The aim was to find the strain along [0001] under uniaxial stress at which TaMoN2 (P3m1) has a mean nearest-neighbour distance of 2.1771 Å, to within 0.0004 Å, using PBEsol calculations in VASP. Calculations are available only at -1, -0.5, 0, +0.5 and +1 %, so the answer is limited to these settings.

A first calculation at 0 % yields 2.1749 Å. Given that stretching a crystal usually moves its atoms apart, a value that is too low points toward +0.5 %, and the run there gave 2.1772 Å. With this the target of 2.1771 Å is met within the tolerance, and the search is complete. Between the runs, an interpolation places the exact value of 2.1771 Å at roughly +0.478 %.